Runs with r2SCAN+rVV10 in VASP 6.6.1 are used to pin down the biaxial strain in the (100) plane at which the effective hole mass of MnWO4 (P2/c) equals 1.107 mₑ, to within 0.008 mₑ. The crystal structures had been relaxed beforehand with PBEsol. Only 0, +1.5, +3 and +4.5 % are on offer as run settings.

First run at 0 %: 0.950 mₑ. Value too low on the first run, at the limit of the range. With only one side left to try, +1.5 % is the obvious next step. It returns 1.002 mₑ. Drawing a straight line through the last two points puts the target near +4.5 %. We run the nearest available setting, +4.5 %, and get 1.107 mₑ. That is within the tolerance of the target, so the search stops here after three runs.

All runs so far, in the order they were made:

| strain (%) | hole mass (mₑ) |
|---|---|
| 0 | 0.950 |
| 1.5 | 1.002 |
| 4.5 | 1.107 |